This entry determines the strain along [11-20] under uniaxial stress at which Sr2HN (R-3m) attains a density of 4.120 g/cm³, within a tolerance of 0.004 g/cm³. The calculations use PBEsol and were run in Quantum ESPRESSO. It should be understood that results can be obtained solely at -1.2, 0, +1.2 and +2.4 %.

The first run, at +2.4 %, gives 4.067 g/cm³. The next run uses +1.2 % and gives 4.094 g/cm³. This setting was chosen because the value so far was too low, and stretching a crystal usually lowers its density. Drawing a straight line through the two most recent results, one expects the target at roughly 0.0 %. At 0 %, the nearest setting to this, the value is 4.121 g/cm³. At 0 % the result, 4.121 g/cm³, is within the required tolerance. The search is complete after three runs.